The question is at which biaxial strain in the (001) plane the strain normal to the plane of Ti3IrSi4 (Pm) reaches 1.00 %, within 0.20 %, and r2SCAN calculations in VASP 6.6.1 are used to find it. The calculations can only be done at -1.6, -0.8, +0.8 and +1.6 %, not at values in between.

Starting at +0.8 %, the calculation yields −0.93 %. The value so far is too low, and since a crystal that is stretched in a plane usually gets thinner across it, the next setting to try is −1.6 %, which gives 2.11 %. Drawing a straight line through the two most recent points puts the target near −0.72 %, so the next run is at −0.8 %, the closest setting available, and it yields 0.99 %. The result is within the tolerance, which ends the search after three runs.